Mean nearest-neighbour distance of ZrSnPb2O6 (Pmm2) as a function of biaxial strain in the (001) plane

Calculations with PBE in GPAW were used to find the biaxial strain in the (001) plane that brings the mean nearest-neighbour distance of ZrSnPb2O6 (Pmm2) to 2.1448 Å within 0.0008 Å. The computed settings are restricted to -1, -0.5, 0, +0.5 and +1 %.

The first run, at 0 %, gives 2.1413 Å. The value obtained so far is too low, and stretching a crystal usually moves its atoms apart. The search therefore moved to +1 %, where the result is 2.1489 Å. From a straight line through the previous two runs, the target is expected at about +0.46 %. The next run was therefore made at +0.5 % and gives 2.1453 Å. This is within the tolerance, and the search ends after three runs.